### Locating the biaxial strain in the (100) plane at which MgZnO2 (P-4m2) reached the desired volume per atom

We sought the biaxial strain in the (100) plane at which MgZnO2 (P-4m2) had a volume per atom of 11.794 Å³, within 0.020 Å³, and answered the question with rigid-ion Morse in LAMMPS. No settings other than -1.6, -0.8, 0, +0.8 and +1.6 % could be used for the runs.

The search began at +1.6 %, where the value came out at 12.084 Å³. Because stretching a crystal usually gives it more volume, and the value up to this point was too high, 0 % was taken as the next setting. It yielded 11.883 Å³. The last two runs, joined by a straight line, pointed to about -0.71 %. The next run was therefore made at -0.8 %, the nearest setting available, and gave 11.791 Å³. The result was therefore close enough to the target of 11.794 Å³, and no further runs were made.